This record asks which of 11 crystals of space group P6_3/m has a maximum zone-centre phonon frequency without LO shift of 337.60 cm⁻¹, to within 30.00 cm⁻¹. The maximum zone-centre phonon frequency without LO shift is calculated for one candidate at a time with r2SCAN in the unnamed code.

The table below lists the mean nearest-neighbour distance of each candidate, taken from earlier calculations.

| candidate | mean nearest-neighbour distance (Å) |
|---|---|
| AcCl3 | 3.040 |
| Ge3Sb4 | 2.698 |
| InMo3Te3 | 2.855 |
| Sn3N4 | 2.030 |
| Ba4Ta2O9 | 2.153 |
| Si3P4 | 2.231 |
| Ge3As4 | 2.468 |
| Ge3P4 | 2.334 |
| AcBr3 | 3.208 |
| Si3N4 | 1.732 |
| AcI3 | 3.431 |

Earlier results for crystals of space group P6_3/m show that those with a larger mean nearest-neighbour distance mostly have a lower maximum zone-centre phonon frequency without LO shift, and this guided the choice of candidates.

Starting with Sn3N4, the calculated maximum zone-centre phonon frequency without LO shift is 777.24 cm⁻¹.

Too high. Moving to a larger mean nearest-neighbour distance, the search takes Ge3Sb4, at 2.698 Å, which returns 221.76 cm⁻¹.

On a linear estimate the target corresponds to a mean nearest-neighbour distance of about 2.559 Å. Among those left, Ge3As4 lies closest with 2.468 Å. Its result is 279.00 cm⁻¹.

Taking the last two results as points on a straight line places the target at a mean nearest-neighbour distance near 2.233 Å. With 2.231 Å, Si3P4 is the nearest remaining candidate. It gives 557.88 cm⁻¹.

Draw a straight line through the last two results. It reaches the target near a mean nearest-neighbour distance of 2.418 Å. The closest remaining candidate is Ge3P4 (2.334 Å), and it gives 411.91 cm⁻¹.

The search was closed at this point. Its rule, together with the values found so far, narrows the mean nearest-neighbour distance of the crystal sought to between 2.334 Å and 2.468 Å. None of the candidates still untried lies within that range, and the closest result remains Ge3As4's, at 279.00 cm⁻¹.